To determine the thickness of a film with (11-20) faces at which GaAs (wurtzite) attains an ionisation energy of 5.22 eV, within 0.01 eV, a series of PBEsol calculations was carried out in GPAW 26.7.0. Only the settings 6, 8, 10 and 12 Å can be examined, as the runs are restricted to these values.

A first run at 10 Å produces 5.13 eV.

Since the value falls short of the target and one run gives no indication of direction, the next calculation is placed at 8 Å, yielding 5.23 eV. That result falls within the tolerance, which brought the search to an end.